Runs with PET-MAD-S 1.6 in UPET 0.3.1 are made on 11 crystals that contain aluminium, one candidate at a time, to find one with an estimated Vickers hardness of 6.41 GPa to within 0.09 GPa.

The bulk modulus of each candidate is known from earlier calculations:

```
candidate,structure,bulk modulus (GPa)
AlGa2Sb2P,P3m1,55.7
AlGaIn2SbAs3,Pmm2,56.6
Al3GaSb4,Pm,51.0
Al3GaSbAs3,R3m,61.8
AlGa3Sb4,P-4m2,49.3
AlInBP3,Cm,91.8
Al3SbAs2,I-4m2,61.3
Al2In4Sb5P,P3m1,48.0
Al4Sb3As,P-4m2,54.3
AlInAs2,R3m,62.6
Al5As3P2,Imm2,72.1
```

The choice is steered by earlier results for crystals that contain aluminium, in which bulk modulus and estimated Vickers hardness mostly rise together, a higher bulk modulus going with a higher estimated Vickers hardness.

First up is AlInAs2, which gives 4.66 GPa.

As the result is below the target, the next candidate should have a higher bulk modulus. Al5As3P2, at 72.1 GPa, comes out at 6.47 GPa.

This is the crystal we were looking for, so the search stops here.